Screening crystals that contain iodine for a target density

This section searches 11 crystals that contain iodine for one with a density of 4.6 g/cm³, within 0.1 g/cm³, calculating one candidate at a time with r2SCAN in VASP 6.6.1.

The mean atomic mass, already known, is listed for each candidate below.

| candidate | mean atomic mass (u) |
|---|---|
| CsPbI2Br (Pmmm) | 134.8 |
| KCaI3 (cubic perovskite) | 92.0 |
| Li4I3Cl (Pm-3m) | 55.5 |
| Cd2Ge2I3N3 (R3) | 79.3 |
| Ca2SnPI3 (P4/mmm) | 87.2 |
| Sr2IBrCl2 (P-6m2) | 75.5 |
| Bi4Se4IBr3 (Pm) | 126.5 |
| Cd2As3I (C2/c) | 96.1 |
| Cs2AgBiI4Br2 (I4/mmm) | 125.0 |
| ScSb2S4I (P4/mmm) | 68.0 |
| K4I3Cl (Pm-3m) | 71.6 |

Since earlier results for crystals that contain iodine show a higher density mostly where the mean atomic mass is higher, the candidates are chosen with this in mind.

A first calculation, for Sr2IBrCl2, yields a density of 2.8 g/cm³. This is too low, so a crystal with a higher mean atomic mass comes next: Bi4Se4IBr3, whose mean atomic mass is 126.5 u. It gives 6.4 g/cm³. Linear estimate from the last two results: a mean atomic mass of about 101.0 u. Nearest among those left is Cd2As3I with 96.1 u. Its result is 5.9 g/cm³. With the value above the target, Cd2Ge2I3N3 is tried next for its lower mean atomic mass of 79.3 u. The result is 5.4 g/cm³. No untried candidate has a mean atomic mass between 75.5 u and 79.3 u, which is where the results and the search rule place the wanted crystal. The search therefore stops here. Of the crystals computed, Cd2Ge2I3N3 came closest, with 5.4 g/cm³.